Problem: which of 11 crystals that contain aluminium has a band gap of 2.14 eV, within 0.10 eV? The band gap is calculated with LAK in VASP, one candidate at a time. Before these calculations, the structures were relaxed with PBE.

Known in advance for every candidate: the mean atomic mass.

```
candidate   structure  mean atomic mass (u)
Al2PN             R3m                  24.7
Zr10Al3Sb3      P-62m                  84.9
Al2InN3        I4/mmm                  35.1
Y2Sc2AlN5         R3m                  36.5
LiAlO2       P4_12_12                  16.5
Ti2AlN3         P-3m1                  27.5
GaAlSb2           R3m                  85.1
Al6Sb4AsN        P3m1                  61.5
AlNiWMo         F-43m                  91.4
AlInAsN          P3m1                  57.7
Al3As2P          Imm2                  43.6
```

For crystals that contain aluminium, earlier results indicate that the band gap is mostly smaller where the mean atomic mass is higher. The choice of candidates follows this trend.

The search begins with Al2InN3, which gives 3.02 eV.

Too high, so a higher mean atomic mass is chosen: Al3As2P, at 43.6 u. Result: 2.19 eV.

The result is within the tolerance, so this is the crystal that was looked for.